**Share of O replaced by Se required for a given gap between filled and empty levels of GeO2 (P3_121)**

At what share of O replaced by Se does GeO2 (P3_121) have a gap between filled and empty levels of 1.955 eV, within 0.040 eV? Calculations with WC in SIESTA 5.4.2 answer this. The geometries used here come from an earlier relaxation with HSE06. Calculations are available only at the following settings: 0, 2.08, 4.17 and 16.67 %.

A first calculation at 16.67 % returns 1.685 eV. Too low a value at the very first setting, which lies at one end of the range, leaves settings on one side only. Of these, 4.17 % is tried next and gives 1.866 eV. A further step in the same direction, to 0 %, returns 3.425 eV. Between 0 % and 4.17 % the target must be crossed. At 2.08 %, in that interval, the result is 1.957 eV. Here the result is close enough to 1.955 eV to fall within the tolerance, which ends the search. An exact value of 1.955 eV corresponds, by interpolation, to about 2.13 %.